**On the dependence of the mean nearest-neighbour distance of NiCu3Ag2Sn2 (R3m) on pressure**

The question taken up next concerns NiCu3Ag2Sn2 (R3m): which pressure gives it a mean nearest-neighbour distance of 2.620 Å, to within 0.002 Å? It is settled by calculations with MACE-MPA-0 in MACE. Calculations are available at 0, 1.5, 3 and 4.5 GPa and at no other settings.

The first run, at 0 GPa, gives 2.652 Å. So far the result is too high. It is known that pressure usually brings the atoms closer together, and this points the search toward 3 GPa. The value there is 2.630 Å. A linear estimate from the last two results puts the target near 4.4 GPa. The closest setting that can be used is 4.5 GPa, where the result is 2.621 Å. That is close enough to the target of 2.620 Å, so no further run is needed.